## Setting biaxial strain in the (0001) plane to reach a given mean nearest-neighbour distance in MoS2 (P6_3/mmc)

MoS2 (P6_3/mmc): vary biaxial strain in the (0001) plane until the mean nearest-neighbour distance is 2.380 Å (tolerance 0.002 Å). Calculated with PBE+D3(BJ) using VASP. Runs are available only at -3, -1.5, 0, +1.5 and +3 %.

Start at 0 %. Result: 2.399 Å. Because stretching a crystal usually moves its atoms apart, a value that is too high calls for a step toward -3 %. Run at -3 %: 2.380 Å. This is within the tolerance around the target of 2.380 Å, so the search ends here after two runs.